Target: a density of 7.014 g/cm³ (tolerance 0.005 g/cm³) for ZnCdHg2Te4 (Pmm2), adjusted through the strain along [001] under uniaxial stress. Method: Stillinger-Weber, LAMMPS 22 Jul 2025. The computed settings are restricted to -2.4, -1.2, 0, +1.2 and +2.4 %.

The first run, at 0 %, gives 6.991 g/cm³. It is known that stretching a crystal usually lowers its density. As the value so far is too low, the next run used −2.4 % and yielded 7.038 g/cm³. Drawing a straight line through the last two points places the target at about −1.2 %. The run at −1.2 %, the nearest available setting, gives 7.014 g/cm³. This value lies within the tolerance of the target, and the search stops here.